This exercise looks for a minimum direct gap of 3.520 eV, within 0.100 eV, among 13 crystals that contain oxygen. Candidates are run one after the other with PBEsol in SIESTA 5.4.2.

Known values of the formation energy from earlier calculations are given for all candidates in the table below.

| candidate | formation energy (eV/atom) |
|---|---|
| ScAl2GaO6 (Imm2) | -2.9045 |
| Ba2WPbO6 (I4/m) | -2.4966 |
| LaAlPbO4 (I4mm) | -2.7376 |
| ZrHfPb2O6 (P4/mmm) | -2.6191 |
| NbAlO4 (I-4m2) | -2.8365 |
| TaNbO5 (Cmmm) | -2.7039 |
| ZrHfO4 (P2_1/c) | -3.5810 |
| SrLaNbZnO6 (F-43m) | -2.8870 |
| ScInO3 (I4/mcm) | -2.0713 |
| YAl3O6 (R3) | -3.2255 |
| Lu2ScGaO6 (P-6m2) | -3.2326 |
| MgGa4CdO8 (F-43m) | -2.0014 |
| La2O3 (R-3c) | -3.5932 |

For crystals that contain oxygen, earlier results link a higher formation energy to a smaller minimum direct gap in most cases. The choice of candidates follows this rule.

The search begins with SrLaNbZnO6, which gives 2.851 eV. We need a higher value and therefore a lower formation energy. The next candidate, Lu2ScGaO6 (-3.2326 eV/atom), yields 2.904 eV. The value is too low. ZrHfO4, with a lower formation energy of -3.5810 eV/atom, comes next and gives 3.574 eV. The search ends with this crystal, which meets the target after three runs.